**Finding the share of Pb replaced by Sn that gives LaPb3 (Cu3Au type) a set lattice parameter a**

The task was to find the share of Pb replaced by Sn that brought the lattice parameter a of LaPb3 (Cu3Au type) to 4.86 Å, within 0.01 Å. Calculations were done with PBE in CP2K 2026.2. The available runs covered 0, 33.3, 66.7 and 100 % and no other settings.

Starting at 33.3 %, we obtained 4.95 Å.

Too high, with no direction known from one run: the next run was at 0 % and gave 5.00 Å.

Following a straight line through the previous two runs to about 93 %, we ran at the nearest setting, 100 %, and obtained 4.86 Å.

It was within the tolerance, so the search stopped there.